**Screening crystals with the Heusler structure for a target lattice parameter a**

The task is to find, among 12 crystals with the Heusler structure, one with a lattice parameter a of 6.62 Å to within 0.03 Å. I run PBE in the unnamed code for one candidate after another. The candidates and their known mean atomic mass are as follows.

| candidate | mean atomic mass (u) |
|---|---|
| Al2CoNi | 42.9 |
| Li2TiAl | 22.2 |
| TiCo2Mo | 65.4 |
| NbNiMo2 | 85.9 |
| Ta2GaMo | 131.9 |
| Ni2AgSn | 86.0 |
| TiAlNi2 | 48.1 |
| MnGaNi2 | 60.5 |
| SmLuIn2 | 138.7 |
| Zn2RhRu | 83.7 |
| MnCo2Sb | 73.6 |
| Ta2InMo | 143.2 |

In earlier results for crystals with the Heusler structure, the lattice parameter a was mostly larger when the mean atomic mass was higher. This guides the search.

1. For TiAlNi2, the first candidate, the lattice parameter a comes out as 5.90 Å.
2. The result is below the target. Next is Ni2AgSn, with a higher mean atomic mass of 86.0 u, which gives 6.19 Å.
3. The straight line through the last two results crosses the target at a mean atomic mass near 142.2 u. The nearest candidate still open is Ta2InMo, with 143.2 u, and its result is 6.63 Å.

This crystal meets the target, and I end the search.